**Search among point defects in crystals that contain tantalum for a wanted substitution energy**

Among 12 point defects in crystals that contain tantalum, we looked for a crystal with a substitution energy of 3.597 eV, within 0.200 eV. Each candidate was calculated separately with r2SCAN in the unnamed code. We started from the change in volume per atom of the candidates, which earlier calculations had already provided, as given below.

| candidate | crystal structure | defect | change in volume (%) |
|---|---|---|---|
| Sr2TaGaO6 | I4/m | F-doped, cell of 30 atoms | 1.013 |
| ScTaC2 | R-3m | B-doped, cell of 28 atoms | 0.821 |
| Ta2NbN3 | P-62c | Sb-doped, cell of 36 atoms | 2.346 |
| Ta3Pb | Pm-3n | Hf-doped, cell of 32 atoms | 0.625 |
| TiTaNbC3 | P3m1 | Mo-doped, cell of 24 atoms | -0.659 |
| Zr2Ta5C7 | R-3m | B-doped, cell of 42 atoms | 0.384 |
| TiTaAl2 | P2/m | Sn-doped, cell of 36 atoms | 1.069 |
| Hf2Ta2NbC5 | R3m | Sc-doped, cell of 30 atoms | 0.587 |
| TiTa2Si2 | P4/mbm | Sb-doped, cell of 30 atoms | 2.296 |
| TaN | WC type | V-doped, cell of 36 atoms | -0.989 |
| TaVC2 | R-3m | Ti-doped, cell of 28 atoms | -0.791 |
| TaNbO5 | Pm | H-doped, cell of 28 atoms | -0.533 |

The choice of the next candidate followed earlier results for point defects in crystals that contain tantalum, in which a larger change in volume per atom was mostly accompanied by a higher substitution energy. F-doped Sr2TaGaO6 was taken first, and its substitution energy came out at 1.421 eV. Since the value was too low, the next candidate had a larger change in volume per atom. This was Sb-doped TiTa2Si2, with a change in volume per atom of 2.296 %, and it gave 2.760 eV. That was too low, so a crystal with a larger change in volume per atom came next: Sb-doped Ta2NbN3, whose change in volume per atom was 2.346 %. It gave 7.092 eV. After three runs, the search was stopped. The results and the search rule placed the change in volume per atom of the wanted crystal between 2.296 % and 2.346 %, and no remaining candidate had a value there. Of the crystals computed, Sb-doped TiTa2Si2 came closest, with 2.760 eV against the target of 3.597 eV.